We look for the biaxial strain in the (0001) plane that brings the maximum zone-centre phonon frequency without LO shift of TaN (WC type) to 419.77 cm⁻¹, allowing a deviation of 5.00 cm⁻¹. The runs are MACE-MPA-0 calculations carried out in MACE. Calculations are available only at -2.4, -1.2, 0, +1.2 and +2.4 %, so the answer has to be chosen from among these settings.

The search opens with a run at 0 %, which gives 446.59 cm⁻¹.

Since the result is too high and a single point gives no direction, a second run at +1.2 % is needed. It yields 422.32 cm⁻¹.

This meets the target of 419.77 cm⁻¹ within the tolerance, which ends the search.